Finding the biaxial strain in the (0001) plane that gives Zn2SiSnO6 (R3) the required density

We want the biaxial strain in the (0001) plane at which Zn2SiSnO6 (R3) has a density of 5.90 g/cm³, to within 0.01 g/cm³. The runs below use PBEsol in VASP. For this question, the choice is limited to -1.2, 0, +1.2 and +2.4 %, since those are the only settings at which runs are possible.

The first run, at 0 %, gives 6.09 g/cm³.
The current value is too high, and stretching a crystal usually lowers its density. This points to +1.2 % as the next setting. The run gives 6.00 g/cm³.
Fitting a straight line to the last two runs gives about +2.5 %. The nearest available setting, +2.4 %, yields 5.90 g/cm³.
That meets the target within the tolerance, which ends the search after three runs.